Control of the minimum direct gap of Al5InSb6 (P31m) by way of the biaxial strain in the (0001) plane

The aim is to find the biaxial strain in the (0001) plane at which Al5InSb6 (P31m) has a minimum direct gap of 1.60 eV, to within 0.03 eV. Each run uses HSE06@PBE in GPAW. The geometries come from an earlier relaxation with LDA. The accessible settings are limited to -2, -1, 0, +1 and +2 %.

At −2 %, the starting point, the result is 1.81 eV. A value too high at the extreme setting leaves settings on one side only. Of these, −1 % comes next. Its result is 1.65 eV. The last step went the right way but not far enough. The next run, at +1 %, gives 1.34 eV. With the target between the values at −1 % and +1 %, the search moves to 0 %, which gives 1.50 eV. The target of 1.60 eV falls between the results of the neighbouring settings −1 % and 0 %. Both results lie outside the tolerance, so no setting is found. Of the two, −1 % comes closest, with 1.65 eV. Interpolating linearly gives about −0.7 %.